This search determines the share of La replaced by Y that brings the density of La3NbO7 (Cmcm) to 6.19 g/cm³ (tolerance 0.04 g/cm³). Each run is a MACE-MPA-0 calculation in MACE. Runs are available only at 0, 33.3, 50, 83.3 and 100 %.

A first calculation at 100 % yields 5.27 g/cm³. The first result, obtained at the outermost setting, is under the target. All remaining settings therefore lie in one direction, and the next run, with 83.3 %, gives 5.44 g/cm³. A linear estimate from the last two runs puts the target near 10 %. The closest setting available is 0 %, and it yields 6.16 g/cm³. The search is complete after three runs, since this value is within the tolerance.